### Finding the biaxial strain in the (0001) plane that gives Ag (hcp) a chosen volume per atom

The volume per atom of Ag (hcp) is to reach 17.4 Å³ within 0.1 Å³. The biaxial strain in the (0001) plane needed is found by calculations with PBE in VASP. Only the settings -3.6, -2.4, -1.2 and 0 % are available for runs.

At 0 %: 17.9 Å³. Current value: too high. Because stretching a crystal usually gives it more volume, the search moves to -1.2 % and obtains 17.6 Å³. The last two runs, joined by a straight line, put the target near -2.0 %. At -2.4 %, the closest setting available: 17.4 Å³. That matches 17.4 Å³ within tolerance, and the search stops here, after three runs.

All runs, in the order made:

| strain (%) | volume per atom (Å³) |
|---|---|
| 0 | 17.9 |
| -1.2 | 17.6 |
| -2.4 | 17.4 |